r2SCAN+rVV10 calculations in VASP 6.6.1 are used to find the biaxial strain in the (0001) plane at which WMo3Te5Se3 (P3m1) has a band gap of 0.28 eV, to within 0.02 eV. The crystal structures had been relaxed with rev-vdW-DF2 before these calculations. The available settings are -3, -1.5, 0 and +3 %, and no runs can be made at other values.

At 0 % the calculation gives 0.23 eV. The value is below the target, and the direction is not yet known. Second run at −1.5 % gives 0.28 eV. Within tolerance at −1.5 % (0.28 eV). Total: two runs.